The target is a band gap of 0.795 eV for SnS2 (CdI2 type), with a tolerance of 0.009 eV. The setting to be varied is the shear strain between [11-20] and [1-100]. All runs use LDA in CP2K 2026.2. The choice of setting is limited. A run can be made at 0, +1.5, +3 and +4.5 % only.

At 0 %, the starting point, the value is 0.853 eV. The value from the first run is too high. That run used the outermost setting, so nothing lies further in that direction. We therefore turn to +3 %, and obtain 0.731 eV. A linear estimate from the last two results points to about +1.4 %. We take the closest setting, +1.5 %, and obtain 0.791 eV. That value falls within the tolerance, and the search stops here.